Candidate sheets that contain tantalum for a prescribed work function

The search covers 11 sheets that contain tantalum. The target is a work function of 4.45 eV with a tolerance of 0.06 eV, and each candidate is calculated singly with PBEsol in the unnamed plane-wave code. For each candidate, earlier calculations provide the mean nearest-neighbour distance. They are summarised below.

```
candidate,mean nearest-neighbour distance (Å)
Ta2NiSe5,2.4493
Ta3MoS8,2.4317
Ta3NbS8,2.4564
TaRhTe4,2.6770
ZrHfTaSe6,2.6161
Ta2NiTe5,2.6333
Ta2NiS5,2.3277
TaW2Se3S3,2.4436
TaSnS4,2.4775
TaMo3S8,2.4013
TaO2,2.0669
```

Earlier results for sheets that contain tantalum show that the mean nearest-neighbour distance and the work function mostly move in opposite directions. This trend guides the choice of candidates.

1. The first candidate is TaO2. Its work function comes out as 6.87 eV.
2. This result is too high. A crystal with a larger mean nearest-neighbour distance is taken next. This is Ta2NiTe5, with a mean nearest-neighbour distance of 2.6333 Å, and it gives 4.63 eV.
3. The target lies below this value. The next crystal should have a larger mean nearest-neighbour distance, and TaRhTe4, at 2.6770 Å, is chosen. Its result is 4.49 eV.

This is the crystal that was looked for. No further candidate needs to be examined.